The task is to determine at which biaxial strain in the (0001) plane the minimum direct gap of ZnSiN2 (P3m1) comes to 0.387 eV within 0.020 eV. Each run is a PBE calculation in GPAW. Only the settings -1.2, 0, +1.2 and +2.4 % are open to calculation, so the search proceeds over this list alone.

At 0 %, the starting point, the result is 0.615 eV.

That lies too high, but with only one result we cannot yet tell which way to move. A second run at −1.2 % gives 0.700 eV.

If the last two results are joined by a straight line, the target falls at about +3.2 %. We calculate at +2.4 %, the available setting nearest to it, and get 0.398 eV.

The result is within the tolerance of the target, so we stop here, having made three runs.